Calculations with PBE in Elk 10.4.9 are used to find the biaxial strain in the (110) plane at which the minimum direct gap of LiCl (rock salt) is 6.163 eV, within 0.030 eV. The crystal structures used here had previously been relaxed with PBEsol. The set of settings at which runs are possible is limited to 0, +1.5, +3 and +4.5 %.

The first run, at 0 %, gives 6.567 eV. The search began at an extreme of the available settings. The value obtained there was too high, which leaves only settings on one side. Of these, +1.5 % is taken next and gives 6.369 eV. A linear estimate from the last two runs gives about +3.1 %. Since +3 % is the nearest available setting, it is used next, yielding 6.167 eV. This value meets the target of 6.163 eV within the tolerance, and no further run is needed.